Among 11 crystals of space group P2/m, I want the one whose mean nearest-neighbour distance comes to 2.62 Å within 0.03 Å. The mean nearest-neighbour distance is calculated with LDA in SIESTA, candidate by candidate.

The candidates with their known mean atomic mass:

| candidate | mean atomic mass (u) |
|---|---|
| Nb7MoN8 | 54 |
| SnPbPCl | 98 |
| FeNiPt2 | 126 |
| LiInBi8Te14 | 149 |
| NbW2MoSi8 | 65 |
| TaNb3O8 | 49 |
| PtWSe4 | 116 |
| Co4NiCu2Ir | 77 |
| WGeSe4 | 95 |
| Cd8Se5S3 | 87 |
| MnGaSe2Br | 73 |

Earlier results for crystals of space group P2/m show that those with a higher mean atomic mass mostly have a larger mean nearest-neighbour distance. I use this to choose the next candidate.

I start with TaNb3O8: 1.99 Å. Too low. I switch to a higher mean atomic mass, choosing FeNiPt2 at 126 u: 2.60 Å. This is the crystal I was looking for, and the search ends after two runs.